**Finding the biaxial strain in the (0001) plane at which Al5In2Sb2As5 (R3m) reaches a target minimum direct gap**

The aim is to find the biaxial strain in the (0001) plane at which Al5In2Sb2As5 (R3m) has a minimum direct gap of 0.293 eV, to within 0.004 eV. The runs use PBE in Quantum ESPRESSO 7.5. The available settings are -2, -1, 0, +1 and +2 %, and no others.

The first run, at +1 %, gives 0.217 eV. The value is below the target. To see which way the setting acts, we try -1 % and get 0.291 eV. This meets the target, and we stop.